For Si2GeO6 (C222), the strain along [001] under uniaxial stress is to be found at which the minimum direct gap comes to 6.426 eV, with a tolerance of 0.004 eV. The runs are done with HSE06@PBE in GPAW. All structures had been relaxed beforehand, with PBEsol. Runs may be carried out at -0.8, 0, +0.8 and +1.6 %, and at no other settings.

A first run at 0 % gives 6.398 eV. The value is too low. Since the direction is not yet known, +1.6 % is tried next, and 6.338 eV is obtained. A straight line through the last two runs reaches the target at about -0.75 %. The nearest available setting, -0.8 %, gives 6.424 eV. With this, the target of 6.426 eV is met within the tolerance, and the search is ended.